The task: find the biaxial strain in the (001) plane at which Cs2SnCl6 (Fm-3m) has a volume per atom of 32.562 Å³, within 0.060 Å³. We use r2SCAN in VASP 6.6.1 for each run. The calculations can be done at -1.2, 0, +1.2 and +2.4 %. No other settings are available.

At 0 %, the first run gives 31.768 Å³. The last value was too low. Since stretching a crystal usually gives it more volume, the right move is toward +2.4 %. The result there is 32.532 Å³. The search ends here, after two runs, since this result meets the target within the tolerance.